This section determines the biaxial strain in the (010) plane that gives ZrO2 (Pca2_1) a volume per atom of 11.610 Å³, within 0.050 Å³, from PET-MAD-S 1.6 calculations in UPET 0.3.1. The available settings are limited to -3, -1.5, 0, +1.5 and +3 %.

Our starting point is 0 %, with a result of 11.370 Å³. The current value is too low. Since stretching a crystal usually gives it more volume, the next run uses +1.5 % and gives 11.600 Å³. At +1.5 %, the value of 11.600 Å³ lies within the tolerance, so the search stops here after two runs.